Selecting from crystals of three elements by their band gaps

Calculations with PBE, carried out in GPAW for one candidate after another, are used to find which of 11 crystals of three elements has a band gap of 3.27 eV within 0.10 eV. The crystal structures had been relaxed beforehand with PBEsol.

Each candidate's mean atomic mass is known beforehand and appears in the table below.

```
candidate	structure	mean atomic mass (u)
Si2SnO6	C2/c	30.1
Ca2GeO4	I4/mmm	31.0
ZnCd2Se3	Imm2	87.9
CeIrAs	P6_3/mmc	135.8
NbAlO4	P-4m2	30.6
HfSnO4	P2_1/c	60.2
ScGaN2	P4/mmm	35.7
AlNi4As3	P-6m2	60.8
Mg4Te3Se	P3m1	69.9
Al2CuAg	Pmm2	56.3
Li4GeO4	P-1	18.3
```

Previous results for crystals of three elements indicate that a higher mean atomic mass mostly comes with a smaller band gap. Candidates are chosen with this in mind. The first candidate is NbAlO4, whose band gap comes out at 2.27 eV. Below the target as it is, this result calls for a crystal with a lower mean atomic mass. The choice falls on Li4GeO4, with 18.3 u, which gives 4.10 eV. A straight line through the last two results puts the target at a mean atomic mass of about 23.9 u. Of the crystals left, Si2SnO6 comes nearest, at 30.1 u, and gives 3.33 eV. With this result inside the tolerance, the search among the crystals stops here.